Among 8 crystals that contain zinc, we look for a band gap of 1.0 eV, within 0.1 eV. One candidate at a time, r2SCAN calculations in VASP 6.6.1 give the band gap. We relax the crystal structures with PBE before these calculations. The table lists the mean atomic mass of each candidate, which is already known.

```
candidate          mean atomic mass (u)
Zn3Hg2Te3Se2 (Cm)                113.81
MgZn3Se2S2 (Pm)                   55.31
MgZn3Cd2O6 (P3m1)                 45.10
Zn2CoAg (P4/mmm)                  74.39
KZn4PO3 (P-6m2)                   42.18
Mg2ZnHgTe4 (R3m)                 103.12
Zn2Al3GaO8 (Cm)                   29.24
ZnRh2O4 (spinel)                  47.89
```

Earlier results for crystals that contain zinc show that those with a higher mean atomic mass mostly have a smaller band gap. We use this to guide the choice.

We begin with Zn2CoAg and obtain a band gap of 0.0 eV.

The result is too low. Next comes MgZn3Cd2O6, whose mean atomic mass is lower at 45.10 u, and it yields 0.4 eV.

This is too low, so we move to a crystal with a lower mean atomic mass: Zn2Al3GaO8, with 29.24 u. It gives 2.8 eV.

A straight line through the last two results puts the target at a mean atomic mass of about 41.13 u. Of the crystals left, KZn4PO3 comes nearest, with 42.18 u. It gives 0.9 eV.

So this crystal is the one we look for, found after four runs.